## Screening point defects in crystals that contain gallium for a prescribed change in volume per atom

A crystal with a change in volume per atom of 1.74 % within 0.10 % is sought among 11 point defects in crystals that contain gallium. The calculations, performed one candidate at a time, employ PBE+D3(BJ) in GPAW. Previously calculated values of the distance to the site's neighbours are available for all candidates and are reported in the table that follows.

| candidate | crystal structure | defect | mean distance to neighbours (Å) |
|---|---|---|---|
| GaIn3Te2Se2 | P3m1 | Ge-doped, cell of 32 atoms | 2.63 |
| Ga3InTe4 | P3m1 | Sn-doped, cell of 32 atoms | 2.83 |
| Ga3InTe2Se2 | P3m1 | 16.7% Si | 2.61 |
| GaIn3S4 | P3m1 | 6.25% Cl | 2.71 |
| GaAlP2 | R3m | C-doped, +4.5% biaxial strain in the (0001) plane, cell of 28 atoms | 2.08 |
| Ga4Te3Se | P3m1 | Cd-doped, cell of 32 atoms | 2.71 |
| AlGaSeS | P3m1 | Zn-doped, cell of 32 atoms | 2.37 |
| GaIn3Se2S2 | P3m1 | Cd-doped, −3% biaxial strain in the (0001) plane, cell of 32 atoms | 2.63 |
| Ga3InSe4 | P3m1 | Fe-doped, cell of 32 atoms | 2.39 |
| Ga3Te2Se | Cm | 12.5% As | 2.47 |
| GaInTeSe | P-6m2 | 12.5% Bi | 2.85 |

For point defects in crystals that contain gallium, prior data suggest that the distance to the site's neighbours and the change in volume per atom rise together: a larger distance to the site's neighbours mostly coincides with a larger change in volume per atom. This relation is used to guide the search. The search starts with Zn-doped AlGaSeS, which gives -1.34 %. This result is too low, so a crystal with a larger distance to the site's neighbours is chosen next: GaInTeSe with 12.5% Bi, with a distance to the site's neighbours of 2.85 Å. It gives 1.79 %. This identifies the crystal sought, and no further candidates need to be examined.